### Cs4TiGeCl12 (R-3m): setting the band gap through the choice of pressure

I searched for the pressure that gives Cs4TiGeCl12 (R-3m) a band gap of 3.138 eV, accepting a deviation of 0.010 eV. All runs used HSE03 with the unnamed plane-wave code. The geometries used here come from an earlier relaxation with PBE. The available settings are limited to 0, 2, 4 and 8 GPa, so the answer has to be taken from among these.

At 0 GPa, the calculation gives 3.390 eV. An extreme setting was used first, and the value it produced is too high. The remaining options are all on one side, so the next run is at 2 GPa, with the result 3.301 eV. A straight line through the last two runs reaches the target at about 5.7 GPa. The nearest available setting is 4 GPa, which gave 3.233 eV. Linearly, the target would be reached at about 6.8 GPa. The nearest setting available is 8 GPa, and it yields 3.134 eV. This meets the target within the tolerance. The search is complete after four runs.